Using PBE+D2 calculations in Quantum ESPRESSO, one crystal at a time, we look among 12 crystals that contain tin for a band gap of 0.376 eV, within 0.080 eV. We start from structures that had already been relaxed with PBE.

We begin with the mean atomic mass, already known for each candidate and collected in the table.

\begin{tabular}{lr}
\hline
candidate & mean atomic mass (u) \\
\hline
SnO2 (rutile) & 50 \\
Ge3Sn3N8 (Pm) & 49 \\
SiGe3Sn2N8 (Pm) & 43 \\
Ge3Sn (P6\_3mc) & 84 \\
Si4SnC5 (P3m1) & 29 \\
CaSnB2O6 (R-3) & 28 \\
GeSnO3 (Amm2) & 48 \\
Si3Sn (R3m) & 51 \\
SiSn (zinc blende) & 73 \\
SnO2 (Pa-3) & 50 \\
V3Sn (Pm-3n) & 68 \\
Si2Ge3SnN8 (Pm) & 36 \\
\hline
\end{tabular}

Earlier results for crystals that contain tin show that mean atomic mass and band gap mostly move in opposite directions, so that a higher mean atomic mass tends to go with a smaller value of band gap. We use this to guide the choice among the candidates.

First we calculate CaSnB2O6 and obtain a band gap of 3.768 eV. The value lies above the target, so the next candidate should have a higher mean atomic mass. We take Ge3Sn, with 84 u, and obtain 0.000 eV. The straight line through the two latest results meets the target at a mean atomic mass of about 78 u. Among the remaining crystals SiSn, with 73 u, is closest, and its result is 0.366 eV. The result meets the condition, so this is the crystal sought, found after three runs.